**Dependence of the change in volume per atom of CsLiZnF4 (P4/mmm) on the pressure**

The question is at which pressure the change in volume per atom of CsLiZnF4 (P4/mmm) reaches -7.8 %, within 0.4 %. Calculations with r2SCAN in VASP 6.6.1 provide the answer. Calculations are available only at 2, 4, 6 and 8 GPa, so the search is confined to these settings.

The search begins at 8 GPa, where the value is -13.1 %.
With the first run placed at one end of the range of settings and its result too low, the remaining candidates all lay on one side, and the following run, at 4 GPa, gave -8.0 %.
That result falls within the tolerance, which brought the search to an end.